### A step-by-step screen of crystals that contain bromine for a wanted Young's modulus

Suppose we need a crystal with a Young's modulus of 30.83 GPa, within 0.60 GPa, and we have 9 crystals that contain bromine to choose from. The Young's modulus is calculated with PET-OMAD-S in UPET 0.3.1, one candidate at a time.

Before we start, it helps to look at what earlier calculations tell us. The following table gives the mean nearest-neighbour distance for each candidate.

| candidate | structure | mean nearest-neighbour distance (Å) |
|---|---|---|
| Cu4Br3Cl | P-43m | 2.339 |
| RbK3Br4 | Pm-3m | 3.318 |
| KBrO3 | R3m | 1.917 |
| K2PtBr4 | P4/mmm | 2.703 |
| Cs2ScCuBr6 | P4/mmm | 2.800 |
| K2InAgBr6 | Fm-3m | 2.913 |
| Mg4PBr5 | P-62m | 2.568 |
| KHgBr3 | cubic perovskite | 2.975 |
| Cs3KBr4 | Pm-3m | 3.537 |

Earlier results for crystals that contain bromine show that those with a larger mean nearest-neighbour distance mostly have a lower Young's modulus, and we can use this to guide our choice.

To get started, we calculate K2InAgBr6 and obtain 25.73 GPa. To bring the value up toward the target, we pick a crystal with a smaller mean nearest-neighbour distance, namely Mg4PBr5 with 2.568 Å. It yields 26.75 GPa. The result is too low. Following our rule, we turn to Cu4Br3Cl, which has a smaller mean nearest-neighbour distance of 2.339 Å, and obtain 31.12 GPa. Since this result falls within the tolerance, we have found the crystal that matches 30.83 GPa, after three runs.